## A crystal with a wanted maximum zone-centre phonon frequency without LO shift among crystals that contain magnesium

Using MACE and MACE-MPA-0, the maximum zone-centre phonon frequency without LO shift of 11 crystals that contain magnesium is calculated candidate by candidate until one reaches 772.2 cm⁻¹ within 20.0 cm⁻¹. For every candidate, the mean atomic mass is known in advance:

```
candidate   structure  mean atomic mass (u)
Mg2TiSiO6          R3                 22.06
SrMgHfTiO6       Pmmm                 43.43
MgZnO2         P4/mmm                 30.42
MgBe3O4            Cm                 14.42
MgSnPb4Te6      P-3m1                144.78
MgSc2ZrO6      P2_1/c                 30.14
MgZnAl4Te8      F-43m                 87.03
Y2MgO4         I4/mmm                 38.02
MgMn2GaNi4       R-3m                 54.83
Mg2Zn2GeO5        R3m                 33.20
MgPb6Se7         R-3m                130.02
```

Since earlier results for crystals that contain magnesium show that a higher mean atomic mass mostly comes with a lower maximum zone-centre phonon frequency without LO shift, the mean atomic mass serves as a guide. For Mg2Zn2GeO5, the first candidate, the result is 581.2 cm⁻¹. Too low, then. Next is MgBe3O4, whose mean atomic mass of 14.42 u is lower, and it yields 829.0 cm⁻¹. Next, a linear estimate gives a mean atomic mass of about 18.72 u, and Mg2TiSiO6, with 22.06 u, is the closest candidate left. It gives 718.4 cm⁻¹. Here the search ends without a result. By the rule that guided it and the outcome of the three runs, the wanted mean atomic mass lies between 14.42 u and 22.06 u. Since none of the untried candidates falls in that interval, there is nothing left to compute. The closest value obtained was 718.4 cm⁻¹, for Mg2TiSiO6.